The search covers 11 crystals of space group Imm2 that contain sulfur. Density is calculated successively with r2SCAN in VASP 6.6.1 until a value within 0.20 g/cm³ of 6.01 g/cm³ is found.

The candidates and their known mean atomic mass:

```
candidate   mean atomic mass (u)
Zn7SeS6                    52.07
Cd5Te2Se2S                100.73
Zn2CdHg2S5                 80.47
In2Se2S                    83.93
TaReTe2S2                 114.41
Zn3SeS2                    56.54
CdHg2Se2S                 117.27
Zn2HgSe2S                  86.89
Hg5TeSe3S                 139.95
BaSr3S6                    59.26
Hf2SeS                    117.00
```

For crystals of space group Imm2 that contain sulfur, earlier results indicate that the density is mostly higher where the mean atomic mass is higher. Candidates are selected accordingly.

Candidate 1: Hg5TeSe3S, result 7.73 g/cm³. Too high. Next candidate with a lower mean atomic mass: Hf2SeS (117.00 u), result 10.71 g/cm³. Hf2SeS does not follow the rule of thumb: its result lies further from the target. Mean atomic mass alone does not determine the outcome. Since the value is above the target, Zn7SeS6 is chosen for its lower mean atomic mass (52.07 u). Result: 4.33 g/cm³. Fitting a straight line to the last two points gives a mean atomic mass of about 69.17 u. BaSr3S6, at 59.26 u, is the nearest match left. It yields 3.72 g/cm³. With BaSr3S6, the search moved away from the target, showing that mean atomic mass is not all that counts. Since the value is below the target, Zn2HgSe2S is chosen for its higher mean atomic mass (86.89 u). Result: 6.08 g/cm³. The crystal sought has been found, after five runs.